Question: at what biaxial strain in the (001) plane is the in-plane stress of ScInSe3 (I-4m2) equal to 1.326 GPa, within 0.300 GPa? Method: PBEsol calculations with VASP 6.6.1. The choice is limited to -3, -1.5, +1.5 and +3 %, the only settings at which runs can be made.

At -3 %, the first result is -3.922 GPa.
Because more stretching needs more tensile stress, a value that is too low points to -1.5 %. That run gives -1.749 GPa.
A straight line through the last two runs reaches the target at about +0.6 %. The nearest available setting is +1.5 %, which gives 1.463 GPa.
This is within the tolerance, so the search stops here.